Which of these 13 crystals that contain selenium has a minimum optical phonon frequency of 16 cm⁻¹, within 4 cm⁻¹? I calculate the minimum optical phonon frequency one candidate at a time, with r2SCAN in the unnamed plane-wave code. I already have the mean atomic mass for each candidate. It is listed here:

| candidate | structure | mean atomic mass (u) |
|---|---|---|
| MgCu2SnSe4 | I-42m | 73 |
| Li2Se | antifluorite | 31 |
| Li2CdGeSe4 | I-42m | 64 |
| ZnHgSeS | P3m1 | 94 |
| Zn3Be2SeS4 | I-4m2 | 42 |
| CuSe | P4_2/mmc | 71 |
| MgZn3SeS3 | R3m | 49 |
| Cu3AsSe3S | R3m | 67 |
| Zn2SeS | Pmn2_1 | 60 |
| Ba3SeS2 | P-3m1 | 93 |
| Cd3HgTe2Se2 | P3m1 | 119 |
| Zn3TeSeS | P3m1 | 72 |
| Mg2TiGeSe6 | R3 | 64 |

Previous results for crystals that contain selenium link mean atomic mass and minimum optical phonon frequency. Those with a higher mean atomic mass mostly have a lower minimum optical phonon frequency, and I choose on that basis.

Starting with Mg2TiGeSe6: 63 cm⁻¹.

The result is above the target, so the next pick has a higher mean atomic mass. That is MgCu2SnSe4, with 73 u, and it gives 57 cm⁻¹.

Too high. Moving to a higher mean atomic mass, the next choice is Ba3SeS2 (93 u), which yields 62 cm⁻¹.

Ba3SeS2 went the wrong way, contrary to the rule of thumb. The mean atomic mass does not decide everything. The search goes on. We need to bring the value down, so the next crystal should have a higher mean atomic mass. We pick Cd3HgTe2Se2 (119 u) and get 19 cm⁻¹.

This crystal fits, which ends the search.